# Looking through crystals that contain antimony for a given minimum direct gap

Among 9 crystals that contain antimony, we want the one that reaches a minimum direct gap of 0.261 eV, within 0.050 eV. We compute the minimum direct gap with PBE+D3 in Quantum ESPRESSO, one crystal after another. We don't relax the structures in these runs. That step uses PBE, a different method, and happens first. Here is the mean atomic mass for all the candidates, known before we begin:

```
candidate          mean atomic mass (u)
BaIn2SbP (P6_3mc)                 103.9
KSbO2 (R-3m)                       48.2
CsSbH2O4 (P2_1)                    40.1
GaAlSb2 (R3m)                      85.1
InAlSb2 (R3m)                      96.3
Al3Sb2As (Imm2)                    66.6
K3Sb (P6_3/mmc)                    59.8
Al2SbAs (R3m)                      62.7
Al6GaSb7 (R3m)                     77.4
```

For crystals that contain antimony, earlier results tell us something useful: when the mean atomic mass is higher, the minimum direct gap is mostly smaller. So we let the mean atomic mass steer the search. The first candidate is Al3Sb2As, which gives 0.998 eV. That lands too high. We choose GaAlSb2, which has a higher mean atomic mass of 85.1 u, and get 0.161 eV. If we draw a straight line through the last two points, the target sits near a mean atomic mass of 82.9 u. The closest remaining candidate is Al6GaSb7, at 77.4 u, and it gives 0.601 eV. So here is where the search ends. The results so far and the rule we follow put the mean atomic mass we want between 77.4 u and 85.1 u, but none of the untried candidates falls in that window. The closest we get is GaAlSb2's, at 0.161 eV.